At which biaxial strain in the (0001) plane does the volume per atom of Si3As3N (P6_3/m) come to 19.936 Å³, within 0.050 Å³? I answered this with PET-OMat-S+D3(BJ) calculations in UPET. The settings are limited to -1.5, 0, +1.5 and +3 %, so any run has to use one of them.

My first run was at 0 %. It gave 20.199 Å³.

The value so far is too high. Since stretching a crystal usually gives it more volume, I moved to -1.5 %, which gave 19.953 Å³.

Since this lies within the tolerance, no further runs were needed. The search took two runs in total.